### Identification of a crystal with a specified transverse speed of sound among crystals that contain indium

A transverse speed of sound of 1.81 km/s, within 0.06 km/s, is to be found among 12 crystals that contain indium. Calculations with PET-MAD-S 1.6 in UPET 0.3.1 are carried out for one candidate at a time. Values of the mean atomic mass, known beforehand for every candidate, are collected in the following table.

```
candidate,structure,mean atomic mass (u)
In2BSb2As,Pm,93.15
AlInB2As4,R3m,57.89
Al5In2As5P2,R3m,57.22
InBSbP,P3m1,69.59
AlGaIn4P6,P3m1,61.82
AlInBi2,R3m,139.94
ScAlGa2In4N8,C2,48.92
YInN2,P4/mmm,57.94
Ga2In2N3F3,R3,46.81
ScAlIn2N4,Pm,44.70
In4TeS3,P2_1,85.38
GaIn2Sb3,I-4m2,110.77
```

Among crystals that contain indium, earlier results indicate that the transverse speed of sound is mostly lower where the mean atomic mass is higher. The candidates are selected with this in mind.

As the first candidate, AlGaIn4P6 is taken. Its transverse speed of sound comes out as 2.86 km/s. The value is too high. The next candidate is therefore GaIn2Sb3, whose mean atomic mass is higher, at 110.77 u, and for which 2.06 km/s is obtained. To lower the result, a crystal with a higher mean atomic mass is required, and AlInBi2, with 139.94 u, is selected. It gives 1.79 km/s. This crystal is therefore the one that was sought, and the search ends.